The task in this exercise is to find the biaxial strain in the (0001) plane that brings the density of states near the Fermi level of TiWSiC (R3m) to 0.45 states/eV per atom, to within 0.02 states/eV per atom, using HSE06 as implemented in VASP. The crystal structures used here had previously been relaxed with r2SCAN. Calculations are available only at the following settings: -2.4, -1.2, 0, +1.2 and +2.4 %.

We begin at 0 % and obtain 0.57 states/eV per atom. This is too high. With one point we cannot tell which way to go, so a second run is made at +2.4 %. It gives 0.42 states/eV per atom.

The results at 0 % and +2.4 % bracket the target. At +1.2 %, in between, we obtain 0.51 states/eV per atom. The settings +1.2 % and +2.4 % are neighbours, and the target of 0.45 states/eV per atom lies between their results, yet neither result is close enough. The nearer one is +2.4 %, with 0.42 states/eV per atom. A straight line between the two results reaches the target at about +2.0 %.

Below, the runs just described are set out in the order they were performed.

```json
[
  {"strain (%)": 0, "DOS within 0.2 eV of the Fermi level (states/eV per atom)": 0.57},
  {"strain (%)": 2.4, "DOS within 0.2 eV of the Fermi level (states/eV per atom)": 0.42},
  {"strain (%)": 1.2, "DOS within 0.2 eV of the Fermi level (states/eV per atom)": 0.51}
]
```